At what strain along [0001] under uniaxial stress does the volume per atom of Ti5Ga4 (P6_3/mcm) reach 15.779 Å³ within 0.010 Å³? Runs with PBEsol in GPAW settle this. Calculations are available only at 0, +1, +2 and +3 %, so the answer must be chosen from these settings.

At 0 %, the starting point, the result is 15.585 Å³. The value so far is too low. Since stretching a crystal usually gives it more volume, the next run uses +1 %, which gives 15.681 Å³. A straight line through the last two runs reaches the target near +2.0 %. The nearest available setting, +2 %, gives 15.776 Å³. The target of 15.779 Å³ is thereby reached within the tolerance, after three runs in total.